## Tuning the minimum direct gap of PbTiO3 (P4mm) by strain along [110] under uniaxial stress

We seek the strain along [110] under uniaxial stress that brings the minimum direct gap of PbTiO3 (P4mm) to 2.07 eV. The tolerance is 0.03 eV. Calculations use PBEsol in VASP. Calculations are available only at -1.6, -0.8, 0, +0.8 and +1.6 %.

A first run at 0 % yields 2.18 eV. The result is too high. To find the direction, we run at +1.6 % and obtain 1.98 eV. A straight line through the last two runs reaches the target at about +0.88 %. The nearest available setting is +0.8 %. It gives 2.07 eV. The target is reached within the tolerance. In total, three runs were made.